**Finding the biaxial strain in the (010) plane that gives B6PN5 (Cm) a chosen mean nearest-neighbour distance**

The mean nearest-neighbour distance of B6PN5 (Cm) should come to 1.5779 Å, within 0.0020 Å. The question is which biaxial strain in the (010) plane achieves this. Runs with r2SCAN in VASP are used to find out. Settings are fixed in advance. They are -2, -1, 0, +1 and +2 %, and runs are possible at these only.

A first calculation at +1 % gives 1.6099 Å.

So far the result is too high. Since stretching a crystal usually moves its atoms apart, the search moves to -1 %. That run gives 1.5894 Å.

A linear estimate from the last two runs points to about -2.1 %. The closest setting that can be used is -2 %. The result there is 1.5793 Å.

The target is met. The search ends here, after three runs.